Search over share of Te replaced by S for a specified bulk modulus of ZnCd2Te3 (C2)

At what share of Te replaced by S does ZnCd2Te3 (C2) have a bulk modulus of 46.29 GPa, within 0.90 GPa? This is determined by calculation, using PBEsol in the unnamed code. The settings that can be calculated are 0, 16.7, 50 and 83.3 %. Values in between cannot be run.

Starting at 0 %, the value obtained is 43.97 GPa.

The initial run was made at a limit of the range, and its value is below the target. With only one side left to explore, the next run is 16.7 %. The result is 46.50 GPa.

That is close enough to the target, and the search stops at this point.

By interpolation between the runs, the value would be exactly 46.29 GPa at roughly 15.3 %.